We seek the pressure at which Sn (diamond) has a density of 6.152 g/cm³, to within 0.030 g/cm³, and determine it with PBEsol calculations in GPAW 26.7.0. Calculations are available only at the following settings: 0, 2, 4 and 6 GPa.

We begin at 6 GPa and obtain 6.335 g/cm³. It helps here to recall that pressure raises the density. The value obtained so far is too high, so the next run uses 4 GPa, on the side this indicates, and yields 6.145 g/cm³. With this result inside the tolerance, the search is complete. It took two runs. Exactly 6.152 g/cm³ would lie, by interpolation between the runs, at about 4.07 GPa.